Here is how I found the biaxial strain in the (001) plane at which Li3Ag2F5 (Immm) has a density of 5.263 g/cm³, to within 0.010 g/cm³. All runs were done with PBEsol in the unnamed plane-wave code. The settings open to us are -1.6, -0.8, 0, +0.8 and +1.6 %, and no other values can be run.

To begin with I tried -1.6 %, which gave 5.362 g/cm³.

The value so far was too high, and since stretching a crystal usually lowers its density, the next setting had to lie on the side that corrects this. I chose 0 %, which gave 5.263 g/cm³. Since this lies within the tolerance, the search was complete after two runs.